The task is to bring the volume per atom of BaNbAl2O6 (I-42m) to 10.201 Å³, within 0.020 Å³, by changing the pressure. Each run is a PBEsol calculation in VASP. Only a fixed set of settings can be used. These are 0, 2, 4 and 6 GPa.

At 4 GPa, the first run gives 10.295 Å³.

With the value too high, and knowing that pressure lowers the volume per atom, we choose 6 GPa. This run gives 10.195 Å³.

This is close enough to 10.201 Å³. The search ends after two runs.